The question is at which thickness of a film with (11-20) faces the electron affinity of LiGaSe2 (R3m) reaches 4.92 eV, within 0.04 eV. I answered it with calculations using LDA in VASP. All calculations start from structures already relaxed with PBE. Runs were only possible at 4.1, 6.1, 8.1 and 10.1 Å, so the answer is limited to those points.

A first run at 4.1 Å yields 4.03 eV.

With the first run at the end of the range already too low, the search could only move one way. Running 6.1 Å gave 4.72 eV.

Since the change was in the right direction but too small, 8.1 Å comes next, with 4.74 eV.

Still short of the target after a step the right way, so the run goes on to 10.1 Å. It gives 4.93 eV.

With that, the target is met within tolerance and no further runs are needed.